The in-plane stress of NbSbBr (P3m1) is to be brought to −0.89 GPa, within 0.20 GPa, by adjusting the biaxial strain in the (0001) plane. Each run is a PBE+D3(BJ) calculation in VASP 6.6.1. Results can be obtained at -1, -0.5, +0.5 and +1 % and at no other setting.

The search begins at +0.5 %, which gives 0.81 GPa. It is known that more stretching needs more tensile stress. With the current value too high, the appropriate next setting is therefore −0.5 %, giving −0.90 GPa.

That result lies within the tolerance, and the search is complete. By interpolation between runs, the setting for exactly −0.89 GPa is roughly −0.494 %.